### Which of the films with (11-20) faces reaches the wanted surface energy

Among 13 films with (11-20) faces, the one with a surface energy of 0.9 J/m², within 0.1 J/m², was sought by calculating one candidate after another with PET-OMat-S in UPET. For each candidate, the mean nearest-neighbour distance is already known from previous calculations and is shown below.

```
candidate           crystal structure   film  mean nearest-neighbour distance (Å)
CdPbTeSe(11-20)                   R3m  4.4 Å                               2.7221
GaAl3N4(11-20)                   P3m1  7.8 Å                               1.8603
AlGa4Sb2As3(11-20)                R3m  8.3 Å                               2.5333
Bi2TeSe(11-20)                   R-3m  9.4 Å                               2.9146
AlB2AsP2(11-20)                  P3m1  3.5 Å                               1.9686
AlGa2SbP2(11-20)                 P3m1  6.0 Å                               2.4168
CdZnS2(11-20)                    P3m1  7.9 Å                               2.3619
Cd4HgSe4S(11-20)                  R3m  6.4 Å                               2.6024
Al3Ga2AsP4(11-20)                 R3m  3.9 Å                               2.3241
Ga2InAs3(11-20)                  P3m1  8.2 Å                               2.5046
GaSb(11-20)                  wurtzite  6.5 Å                               2.6729
Y2GaInN4(11-20)                  R-3m  8.4 Å                               2.1416
BeSiP2(11-20)                     R3m  5.4 Å                               2.1542
```

Since earlier results for films with (11-20) faces mostly pair a larger mean nearest-neighbour distance with a lower surface energy, candidates were chosen with this in mind. Starting with GaSb(11-20), the calculation yields 0.4 J/m². As the result falls short of the target, CdZnS2(11-20), with a smaller mean nearest-neighbour distance of 2.3619 Å, is calculated next and gives 0.3 J/m². Contrary to the rule of thumb, CdZnS2(11-20) takes the value further from the target, which shows that the mean nearest-neighbour distance does not decide everything, and the search continues. To raise the value, the search moves to a smaller mean nearest-neighbour distance and takes Y2GaInN4(11-20) (2.1416 Å), which gives 1.6 J/m². From a straight line through the last two results, the target should lie at a mean nearest-neighbour distance of about 2.2602 Å. Among the remaining crystals, Al3Ga2AsP4(11-20), at 2.3241 Å, is closest and gives 0.6 J/m². Drawing a straight line through the last two points gives a mean nearest-neighbour distance of roughly 2.2694 Å for the target, and the nearest remaining candidate, BeSiP2(11-20) (2.1542 Å), yields 1.0 J/m². This crystal meets the target within the tolerance and ends the search.